Locating a crystal with a specified mean nearest-neighbour distance among crystals of four elements

This workflow searches 9 crystals of four elements for a mean nearest-neighbour distance of 2.122 Å, accepting results within 0.020 Å. Each candidate is calculated in turn with PBE in VASP 6.6.1. Each candidate's mean atomic mass has already been determined and is shown in the following table.

```json
[
  {"candidate": "GeSb2Te3S (Imm2)", "mean atomic mass (u)": 104.43},
  {"candidate": "Al2Ga2As3P (Cm)", "mean atomic mass (u)": 56.14},
  {"candidate": "KZr2BiO6 (C2/m)", "mean atomic mass (u)": 52.65},
  {"candidate": "LaYSc2O6 (P-3m1)", "mean atomic mass (u)": 41.37},
  {"candidate": "CsInTeSe (Pmm2)", "mean atomic mass (u)": 113.58},
  {"candidate": "Zn7Te2Se2S3 (Imm2)", "mean atomic mass (u)": 69.07},
  {"candidate": "In3SbPN (Imm2)", "mean atomic mass (u)": 85.20},
  {"candidate": "Y4AlInN6 (Pmmn)", "mean atomic mass (u)": 48.46},
  {"candidate": "AlIn3As3P (Pm)", "mean atomic mass (u)": 78.40}
]
```

In earlier results for crystals of four elements, crystals whose mean atomic mass is higher mostly have a mean nearest-neighbour distance that is larger as well. This trend steers the search.

1. The search starts with Al2Ga2As3P. Its mean nearest-neighbour distance comes out at 2.435 Å.
2. Since the value is too high, Y4AlInN6 is tried next because of its lower mean atomic mass of 48.46 u. Its result is 2.329 Å.
3. As the value exceeds the target, a crystal with a lower mean atomic mass is chosen next. This is LaYSc2O6, at 41.37 u, and the result is 2.129 Å.

This crystal meets the target of 2.122 Å, which concludes the search after three runs.